Selection from crystals of space group I-42d that contain sulfur by band gap

For 9 crystals of space group I-42d that contain sulfur, the aim was to find one with a band gap of 1.1 eV, within 0.1 eV. The band gap was obtained one candidate at a time, with LDA in Quantum ESPRESSO. The calculations were done on structures that had previously been relaxed with r2SCAN. Known values of the mean atomic mass for all candidates are listed below.

| candidate | mean atomic mass (u) |
|---|---|
| InAgS2 | 71.70 |
| Cd2SeS | 83.96 |
| Cu2TeS | 71.69 |
| NaInS2 | 50.48 |
| InAuS2 | 93.98 |
| LiInS2 | 46.47 |
| Zn2SeS | 60.45 |
| GaCuS2 | 49.35 |
| Mg2TeS | 52.07 |

Among crystals of space group I-42d that contain sulfur, earlier results indicate that the band gap is mostly smaller where the mean atomic mass is higher. This served as a guide in the search.

The first calculation was done for LiInS2 and gave a band gap of 2.0 eV. Too high a result was obtained, and the next candidate, Zn2SeS, was picked for its higher mean atomic mass of 60.45 u. Its result is 1.4 eV. A straight line through the last two results puts the target at a mean atomic mass of about 67.44 u. Of the candidates left, Cu2TeS comes nearest (71.69 u), and it gave 0.0 eV. No crystal meeting the criteria was identified in three runs. A mean atomic mass in the range 60.45 u to 71.69 u is indicated by the results and by the rule used for the search, but no candidate that has not yet been tried lies in that range. The best result, 1.4 eV, was obtained for Zn2SeS.